Searching among crystals that contain chlorine for a prescribed density

Among 10 crystals that contain chlorine, a crystal with a density of 4.211 g/cm³ within 0.040 g/cm³ is sought. The candidates are calculated one after another with PET-MAD-S 1.6 in UPET.

The table below lists the known mean atomic mass of each candidate.

\begin{tabular}{lr}
\hline
candidate & mean atomic mass (u) \\
\hline
Ba2BrClF2 (P4mm) & 71.34 \\
RbPbIBrCl (Pmmm) & 106.98 \\
Rb2PtCl6 (Fm-3m) & 64.30 \\
CsRbInAuCl6 (F-43m) & 74.29 \\
LaCuAsCl (R3m) & 78.21 \\
LaCuSbCl (R3m) & 89.92 \\
Sr2NCl (R-3m) & 56.17 \\
Li4Br3Cl (Pm-3m) & 37.87 \\
BaHCl (P4/nmm) & 57.93 \\
Li4AgCl5 (R-3m) & 31.29 \\
\hline
\end{tabular}

For crystals that contain chlorine, it is known from earlier results that the density is mostly higher where the mean atomic mass is higher. This relation served as a guide in the search.

A value of 3.219 g/cm³ is found for the first candidate, Li4Br3Cl. To raise the result, a crystal with a higher mean atomic mass is selected: LaCuAsCl (78.21 u). Its calculation yields 3.898 g/cm³. A straight-line estimate through the latest two results gives a mean atomic mass of about 96.81 u. Of the candidates not yet calculated, LaCuSbCl lies nearest, at 89.92 u, and yields 4.016 g/cm³. This result is too low, so a crystal with a higher mean atomic mass is taken next: RbPbIBrCl, with a mean atomic mass of 106.98 u. It gives 4.191 g/cm³. This crystal is therefore the one that was sought, and the search was concluded after four runs.